This search goes through 11 crystals of four elements to find one whose minimum direct gap is 2.3 eV, within 0.2 eV. Candidates are run one at a time with HSE03 in VASP. The relaxation of the structures was carried out with PBEsol, before the calculations reported here. The table below lists the mean atomic mass of each candidate, which is already known.

```
candidate,structure,mean atomic mass (u)
YScInN3,P3m1,48.5
Cs2InAgBr6,Fm-3m,96.8
TaAg3Te2Se2,Cmm2,114.7
SrCaZr2O6,Fm-3m,40.6
CdSnPbSe3,P3m1,112.5
Zn3CdHgSe5,Imm2,90.4
MgZnHF3,Cmcm,24.6
Ba2ZrTiO6,P4/mmm,51.0
Zn2Cd2SeS3,P3m1,66.3
KLaTi2O6,P4/mmm,37.0
La2ScAlO6,R-3,44.6
```

The search is guided by a trend seen in earlier results for crystals of four elements. Those with a higher mean atomic mass mostly have a smaller minimum direct gap.

The first candidate is MgZnHF3, and its minimum direct gap comes out as 7.0 eV.

The target lies below this result, so the search continues with Cs2InAgBr6, which has a higher mean atomic mass of 96.8 u. It yields 1.0 eV.

A straight line through the last two results puts the target at a mean atomic mass of about 81.2 u. Of the candidates left, Zn3CdHgSe5 comes nearest (90.4 u), and it gives 1.4 eV.

Drawing a straight line through the last two results, we expect the target near a mean atomic mass of 76.0 u. The closest remaining candidate is Zn2Cd2SeS3 at 66.3 u, which gives 2.1 eV.

Its result is within the tolerance, so the search stops here with this crystal as the answer.